In this section I try to find which of 15 crystals of space group I-42m has a formation energy of -3.17 eV/atom to within 0.10 eV/atom, calculating the formation energy of one candidate after another with PBE in VASP.

Earlier calculations provide the mean nearest-neighbour distance of all the candidates, and these values are collected in the following table.

| candidate | mean nearest-neighbour distance (Å) |
|---|---|
| Zr2HfTiSe8 | 2.586 |
| KNa2PS4 | 2.411 |
| In4SbAsP2 | 2.644 |
| ZrAl2PbO6 | 2.013 |
| NaScHf2O6 | 2.143 |
| AlFe6AsN2 | 2.003 |
| KAg2SbS4 | 2.541 |
| Al4BiSb2As | 2.598 |
| ZrHf2SnO8 | 2.045 |
| TiTl2CdTe4 | 2.883 |
| CaTi2PbO6 | 2.093 |
| Cu2HgI4 | 2.672 |
| LaScAl2O6 | 1.989 |
| MnCu2SnSe4 | 2.474 |
| Mn2Fe2Ni7Pt5 | 2.588 |

Earlier results for crystals of space group I-42m show that those with a larger mean nearest-neighbour distance mostly also have a higher formation energy, and this trend was used to guide the choice of candidates.

The search begins with TiTl2CdTe4, for which the calculation gives -0.44 eV/atom. As this is too high, a crystal with a smaller mean nearest-neighbour distance was needed, so NaScHf2O6 (mean nearest-neighbour distance of 2.143 Å) came next and gave -3.13 eV/atom. This value is sufficiently close to the target, so this crystal is the one the search was aiming for.